## Sr2BrN (R-3m): finding the share of Sr replaced by Ba that gives a chosen Young's modulus

Using PET-OMAD-S in UPET 0.3.1, I searched for the share of Sr replaced by Ba that brings the Young's modulus of Sr2BrN (R-3m) to 45 GPa, within 1 GPa. The available settings are 0, 25, 50, 75 and 100 %. No runs are possible between or beyond these values.

My first run was at 75 %. It gave 52 GPa. The value is too high, and one run alone does not show the direction. A second run at 50 % gave 55 GPa. This took the value further from the target. I went the other way, to 100 %, and got 45 GPa. Since this lies within the tolerance, no further runs were needed. The search took three runs in total.